### Finding the pressure that gives NbBiO4 (Cmmm) its target lattice parameter b

This part of the work searches over pressure for NbBiO4 (Cmmm) until its lattice parameter b matches 7.178 Å to within 0.010 Å, using PBEsol calculations in GPAW. The available settings are 0, 4, 8, 12 and 16 GPa, and nothing in between can be run.

Starting from 0 GPa, we get 7.265 Å. So far the result is too high. Since pressure usually shortens the lattice parameters, we moved to 4 GPa next, and that gave 7.182 Å. We are now within the tolerance of the target, so no further runs are needed. In total the search took two runs.